To find the strain along [0001] under uniaxial stress that gives Zn3Cd2Se2S3 (R3m) a density of 5.07 g/cm³ (within 0.01 g/cm³), we ran a series of LDA calculations in SIESTA 5.4.2. Keep in mind that the calculations are available at -3, -1.5, 0, +1.5 and +3 % and at no other settings.

At -3 %, the result is 5.10 g/cm³. At this point the result is too high. It is known that stretching a crystal usually lowers its density. Following that, the next run uses -1.5 %, and the value there is 5.07 g/cm³. That result is close enough to the target, and the search ends.